Question: which of 10 crystals of two elements has a transverse speed of sound of 2.1 km/s, within 0.1 km/s? We calculate the transverse speed of sound with MACE-MPA-0 in MACE, one candidate at a time. For each candidate we already have the mean atomic mass:

| candidate | structure | mean atomic mass (u) |
|---|---|---|
| Co3Cu | C2/m | 60.1 |
| Al5Cu | P2/m | 33.1 |
| TiS | I4_1md | 40.0 |
| NbRh | P4/mmm | 97.9 |
| Mg7Mn | Fm-3m | 28.1 |
| RuGe2 | Cmce | 82.1 |
| Zn2Pt | antifluorite | 108.6 |
| CoAg | P-3m1 | 83.4 |
| RuSi | CsCl type | 64.6 |
| MgS | wurtzite | 28.2 |

For crystals of two elements, earlier results point one way: a higher mean atomic mass mostly comes with a lower transverse speed of sound. The choice of candidate follows this.

First candidate: Mg7Mn. Its transverse speed of sound comes out at 3.0 km/s.

The result is above the target, so we move to a higher mean atomic mass. Co3Cu has 60.1 u and gives 3.1 km/s.

That is further off, although the mean atomic mass of Co3Cu pointed the other way. So the mean atomic mass is only a guide. The search continues. Since that is too high, we pick a crystal with a higher mean atomic mass, namely CoAg at 83.4 u. It gives 2.2 km/s.

This is the crystal that was sought, with a value matching 2.1 km/s.